The question is which of 13 crystals that contain lutetium has a band gap of 2.43 eV, within 0.10 eV. We calculate the band gap for one candidate at a time, with PBE in CP2K. The following table gives, for each candidate, the formation energy as found in earlier calculations.

| candidate | structure | formation energy (eV/atom) |
|---|---|---|
| LuScTa2O8 | Imm2 | −3.21 |
| K2LaLuS4 | C2/m | −1.91 |
| Lu2Co3Si5 | Ibam | −0.69 |
| LuGa2Pd | Cmmm | −0.67 |
| LuTaO4 | P2_1 | −3.21 |
| Lu3NiPt2Bi3 | Imm2 | −0.82 |
| LuNi2Ge2 | I4/mmm | −0.59 |
| LuAlN2 | I4_1/amd | −1.34 |
| LuYSc2O6 | P4/mmm | −3.00 |
| Lu2YBiO6 | P4/mmm | −2.31 |
| Lu2Al3N5 | Immm | −1.25 |
| LuScAl2O6 | P3m1 | −3.04 |
| Lu2Ga2SbAsP2 | Pmm2 | −0.48 |

To guide the choice, we rely on a trend seen in earlier results for crystals that contain lutetium: where the formation energy is higher, the band gap is mostly smaller. We begin with LuGa2Pd. Result: 0.00 eV. We are below the target and go to a lower formation energy: the calculation for LuYSc2O6, with a formation energy of −3.00 eV/atom, yields 2.47 eV. The search is complete: this is the crystal we were after, found after two runs.